Which of 14 crystals of four elements has a maximum zone-centre phonon frequency without LO shift of 276.63 cm⁻¹, within 20.00 cm⁻¹? The candidates were calculated one at a time with PET-MAD-S 1.6+D3(BJ) in UPET 0.3.1 to answer this. Previous calculations supply the bulk modulus for all candidates, listed in the table that follows.

| candidate | structure | bulk modulus (GPa) |
|---|---|---|
| SiGeSn2O8 | Cmmm | 242.18 |
| Na2MoSnO6 | R-3 | 154.10 |
| GaIn3TeSe3 | Pm | 28.10 |
| Zn2CdHgS4 | R3m | 66.55 |
| Zr3TiSe4S4 | P3m1 | 36.09 |
| Al4In3As2P5 | Cm | 71.61 |
| CuBiPCl | P3m1 | 33.96 |
| BiSb3Te3Se3 | Pm | 29.81 |
| Al2Ag2TeSe3 | C2 | 53.99 |
| Zn2BeHg3Te6 | Cm | 45.79 |
| ZrPtSe2S2 | Pm | 35.65 |
| MgCd4Te3Se2 | R3m | 42.25 |
| CaAlSbO | P6_3mc | 62.41 |
| GaIn3Se3S | P3m1 | 31.08 |

Among crystals of four elements, a higher bulk modulus has mostly gone along with a higher maximum zone-centre phonon frequency without LO shift in earlier results, which served as a guide in this search.

The first calculation, for Na2MoSnO6, gives a maximum zone-centre phonon frequency without LO shift of 893.57 cm⁻¹. Being too high, the result leads to GaIn3TeSe3, a candidate with a lower bulk modulus of 28.10 GPa. Its calculation gives 254.62 cm⁻¹. The two most recent results, joined by a straight line, point to a bulk modulus near 32.44 GPa, and GaIn3Se3S, with 31.08 GPa the closest of those left, gives 286.90 cm⁻¹. The value is close enough to 276.63 cm⁻¹ to identify this crystal as the one sought, after three runs.